Out of 9 crystals that contain scandium, which one comes to a longitudinal speed of sound of 6.58 km/s, within 0.20 km/s? We check the candidates one after another with PBEsol in VASP.

Here is the known mean atomic mass for each candidate:

```
candidate   structure  mean atomic mass (u)
Y2ScAlN4          R3m                    38
YScAl2N4        P-42m                    30
ScAl5N6          C2/m                    22
ScGaCu2O4       P-6m2                    38
LiScS2           R-3m                    29
Li3ScPd4        Im-3m                    61
ScInN2           Pmma                    47
ScIr3      Cu3Au type                   155
YScB4            Pmmm                    30
```

Past results for crystals that contain scandium point the way, since a higher mean atomic mass in these crystals has mostly come with a lower longitudinal speed of sound. We start with ScAl5N6, which comes out at 11.08 km/s. The value lies above the target. A crystal with a higher mean atomic mass should help, so ScIr3 (155 u) is next, giving 5.05 km/s. That falls short of the target, which points to a lower mean atomic mass. The choice is ScInN2, with a mean atomic mass of 47 u, and it comes out at 6.49 km/s. That matches the target of 6.58 km/s, so this crystal is the one the search was after.